The candidates are 11 crystals that contain phosphorus. The goal is a density of states near the Fermi level of 0.272 states/eV per atom, within 0.010 states/eV per atom. We calculate the density of states near the Fermi level of one candidate after another, with r2SCAN in the unnamed code. The geometries used here were relaxed with another method, rVV10. Known values of the mean atomic mass for all candidates:

```json
[
  {"candidate": "Al2InP3", "structure": "P3m1", "mean atomic mass (u)": 43.62},
  {"candidate": "B2PN", "structure": "P-3m1", "mean atomic mass (u)": 16.65},
  {"candidate": "CrPS3", "structure": "C2/m", "mean atomic mass (u)": 35.83},
  {"candidate": "AlBP2", "structure": "P3m1", "mean atomic mass (u)": 24.93},
  {"candidate": "RuPBr", "structure": "P-6m2", "mean atomic mass (u)": 70.65},
  {"candidate": "Au2Bi2PNCl2", "structure": "R3m", "mean atomic mass (u)": 115.97},
  {"candidate": "LuSnPBr", "structure": "R3m", "mean atomic mass (u)": 101.14},
  {"candidate": "AlBPN", "structure": "P3m1", "mean atomic mass (u)": 20.69},
  {"candidate": "Mn2SbPSe6", "structure": "R3", "mean atomic mass (u)": 73.64},
  {"candidate": "AlAs2P", "structure": "P-3m1", "mean atomic mass (u)": 51.95},
  {"candidate": "Al2PN", "structure": "P-3m1", "mean atomic mass (u)": 24.74}
]
```

Earlier results for crystals that contain phosphorus show that a higher mean atomic mass mostly goes with a higher density of states near the Fermi level. We use this to choose.

B2PN is calculated first. Its density of states near the Fermi level is 0.092 states/eV per atom. Too low. Next is RuPBr, whose mean atomic mass is higher (70.65 u). The result is 0.541 states/eV per atom. A straight line through the last two results puts the target at a mean atomic mass of about 38.30 u. Of those left, CrPS3 comes nearest, with 35.83 u. It gives 0.351 states/eV per atom. Draw a straight line through the last two results. It meets the target at a mean atomic mass of about 21.35 u. So we try AlBPN, whose mean atomic mass is 20.69 u. It gives 0.197 states/eV per atom. From the last two results, a straight line points to a mean atomic mass near 28.06 u. AlBP2 is nearest among the rest, at 24.93 u. It gives 0.274 states/eV per atom. The result meets 0.272 states/eV per atom. This is the crystal we sought, found after five runs.